The goal is a uniaxial stress of 1.28 GPa for LaI (NiAs type), within 0.20 GPa. We vary the strain along [0001] under uniaxial stress and calculate with PBEsol in the unnamed code. Calculations are available only at -2.4, -1.2, +1.2 and +2.4 %.

A first run at +2.4 % yields 1.55 GPa. Because more stretching needs more tensile stress, a result that is too high points to -1.2 %. That setting gives -0.88 GPa. Runs at -1.2 % and +2.4 % bracket the target. We try +1.2 %, between them, and obtain 0.77 GPa. No setting meets the tolerance. The target of 1.28 GPa lies between the results for +1.2 % and +2.4 %, two neighbouring settings. The closer one is +2.4 %, with 1.55 GPa. A straight line between the two results reaches the target near +2.0 %.